## Matching a set density within a group of crystals of the NiAs type

The task is to find a crystal among 13 crystals of the NiAs type whose density is 7.5 g/cm³. A deviation of 0.3 g/cm³ is allowed. We calculate one candidate after another with SevenNet-0 in SevenNet 0.13.0. For all candidates, the mean atomic mass is known in advance. It is listed below.

| candidate | mean atomic mass (u) |
|---|---|
| PtPb | 201.14 |
| AlCo | 42.96 |
| CoS | 45.50 |
| FeSe | 67.41 |
| ZrS | 61.64 |
| CdS | 72.23 |
| ZrTe | 109.41 |
| PtSn | 156.90 |
| CrSb | 86.88 |
| TiSe | 63.42 |
| PtGe | 133.86 |
| MgTe | 75.95 |
| CuSe | 71.26 |

The choice is guided by earlier results for crystals of the NiAs type. In those, the mean atomic mass and the density mostly increase together. A higher mean atomic mass therefore points to a higher density. The first calculation is for CuSe. It gives 7.0 g/cm³. This is too low. So we pick a crystal with a higher mean atomic mass: CdS, with 72.23 u. It gives 5.7 g/cm³. The result for CdS moved away from the target. This goes against the rule of thumb. So the mean atomic mass is not all that counts. We continue the search. We are below the target. Next is ZrTe, with a higher mean atomic mass of 109.41 u. Its result is 7.5 g/cm³. The tolerance is met. We have found the crystal we were looking for.